# A crystal with a chosen electron affinity, picked from films with (11-20) faces that contain germanium

This entry searches 10 films with (11-20) faces that contain germanium for one with an electron affinity of 3.26 eV, within 0.03 eV. Candidates are calculated one by one with LDA in VASP. Before these calculations, all structures had been relaxed with PBEsol. Known band gap, taken from earlier calculations, per candidate:

\begin{tabular}{lrrr}
\hline
candidate & crystal structure & film & band gap (eV) \\
\hline
Ge(11-20) & P6\_3/mmc & 6.0 Å, H-capped & 1.81 \\
ZnGeN2(11-20) & R3m & 9.5 Å & 0.36 \\
GeSn4Te5(11-20) & R-3m & 4.4 Å & 0.50 \\
GeSnPbC(11-20) & P3m1 & 4.0 Å & 0.42 \\
SiGe2Sn(11-20) & R3m & 8.2 Å, H-capped & 0.95 \\
GeSnSeS(11-20) & R3m & 8.0 Å & 0.71 \\
GeTe(11-20) & R3m & 16.6 Å & 0.55 \\
GeSnTeS(11-20) & R3m & 8.3 Å & 0.64 \\
SiGe(11-20) & R-3m & 7.9 Å, H-capped & 1.11 \\
SnGeSiC(11-20) & P3m1 & 3.7 Å & 0.70 \\
\hline
\end{tabular}

For films with (11-20) faces that contain germanium, earlier results indicate that the electron affinity is mostly smaller where the band gap is larger. The search uses this to decide which candidate to try.

Starting with ZnGeN2(11-20) gives an electron affinity of 5.30 eV.

Above the target. A larger band gap is needed, so Ge(11-20) comes next, with 1.81 eV. Its result is 3.28 eV.

This is the crystal searched for. The search ends.